## The band gap across crystals of space group P2_1 and how to locate a target value

We have 14 crystals of space group P2_1 and want one with a band gap of 6.3 eV, give or take 0.3 eV. The band gap is calculated with r2SCAN, using VASP 6.6.1, for one crystal at a time.

For each candidate, the mean nearest-neighbour distance is known from previous calculations. We list these values first.

```
candidate	mean nearest-neighbour distance (Å)
Al4AgAu2Pt	2.5432
Al2CoNi	2.3752
KAgGeS3	2.4068
Pd2Sb2PBr	2.5611
SiO2	1.6075
CoPtSi2	2.3396
Pd2Sb2PCl	2.5269
SiGe4Sn	2.4468
In4TeS3	2.5788
MgCd2Se2S	2.5203
HfTiO4	1.9888
Ni2SiGe	2.3561
SiCO4	1.4134
LiAgGeS3	2.2824
```

We can use what is known about crystals of space group P2_1. In earlier results, those with a larger mean nearest-neighbour distance mostly had a smaller band gap, and we choose the next candidate accordingly.

We start with CoPtSi2. Its band gap is 0.0 eV.

Since we are below the target, we move to a smaller mean nearest-neighbour distance. The candidate is SiCO4 (1.4134 Å), and it gives 7.3 eV.

A linear estimate from the last two results points to a mean nearest-neighbour distance near 1.5403 Å. The closest remaining candidate is SiO2 (1.6075 Å), which gives 6.3 eV.

This crystal is the one we were looking for, since its result lies within the tolerance of the target.